In this example we had 12 crystals that contain titanium and wanted to find one with a density of 16.9 g/cm³, within 0.4 g/cm³. We calculated the density with mBEEF in VASP 6.6.1, one candidate at a time. The mean atomic mass of each candidate was known beforehand and is listed below.

```
candidate          mean atomic mass (u)
SrEuTi2O6 (I-42m)                  43.1
TiTaSi (P-62m)                     85.6
TiTaW2 (Heusler)                  149.1
Ti3WC4 (I4/mmm)                    46.9
BaTiO3 (P4mm)                      46.6
Zr2TiTaN2 (Amm2)                   73.2
TiNbWC3 (P3m1)                     60.1
Zr2TiNbN2 (Amm2)                   58.5
TiMo3 (Immm)                       83.9
TiSnO4 (I-4m2)                     38.4
TiAu4 (I4/m)                      167.1
Sr2TiO4 (I4/mmm)                   41.0
```

We used a trend seen in earlier results for crystals that contain titanium: those with a higher mean atomic mass mostly had a higher density. This guided which candidate we picked.

1. The first candidate was TiSnO4, and its density came out as 5.0 g/cm³.
2. The result was below the target. We therefore picked TiAu4, with a higher mean atomic mass of 167.1 u, and got 16.9 g/cm³.

That was close enough, and we had found the crystal we were after.